Here we search 11 sheets that contain chlorine for a work function of 5.745 eV, allowing 0.060 eV. The calculations use rev-vdW-DF2 in VASP 6.6.1 and treat one candidate at a time.

Earlier calculations provide the mean nearest-neighbour distance of every candidate, which we collect here.

| candidate | form | mean nearest-neighbour distance (Å) |
|---|---|---|
| VClO | 2 layers | 2.0827 |
| FeRuCl6 | single layer | 2.3526 |
| FeNiCl4 | 2 layers | 2.4066 |
| NbBiCl | 2 layers | 2.7079 |
| FeClO | 2 layers | 2.0489 |
| CdFeCl4 | 2 layers | 2.5064 |
| VCl3 | single layer | 2.3688 |
| YCl | 3 layers | 2.7638 |
| CuCl2 | 2 layers | 2.2858 |
| CoSnCl6 | single layer | 2.4199 |
| TiFeCl6 | single layer | 2.3737 |

Earlier results for sheets that contain chlorine show that those with a larger mean nearest-neighbour distance mostly have a smaller work function. We use this to guide the choice of candidates.

For TiFeCl6, the first crystal we calculate, the work function is 5.971 eV. That lies above the target, so we look for a larger mean nearest-neighbour distance. The choice is CoSnCl6, whose mean nearest-neighbour distance is 2.4199 Å, and the result is 6.524 eV. This result for CoSnCl6 lies further from the target, which the rule of thumb did not predict. So the mean nearest-neighbour distance is only part of the picture, and we carry on. Since the value is too high, the next candidate should have a larger mean nearest-neighbour distance. We take NbBiCl, with 2.7079 Å, which gives 4.066 eV. The last two results give a linear estimate. The target should lie at a mean nearest-neighbour distance of about 2.5112 Å. Among those left, CdFeCl4 is closest at 2.5064 Å. It yields 5.731 eV. With this, the target of 5.745 eV is met, and the search among the crystals ends.